**Finding the pressure that gives TiSi2 (Fddd) a chosen lattice parameter a**

This search looks for the pressure that gives TiSi2 (Fddd) a lattice parameter a of 4.6437 Å, to within 0.0060 Å. Each run is a PBEsol calculation in ABINIT. Runs can be made at 0, 4, 8 and 12 GPa only.

The search starts at 0 GPa. This gives 4.7572 Å.
The last result was too high. In general, pressure usually shortens the lattice parameters. This led to 8 GPa as the next setting, with a result of 4.6798 Å.
By a linear estimate, the target lies at about 11.7 GPa. The run is made at 12 GPa, the nearest possible setting. It yields 4.6467 Å.
The result lies within the tolerance. No further runs were needed.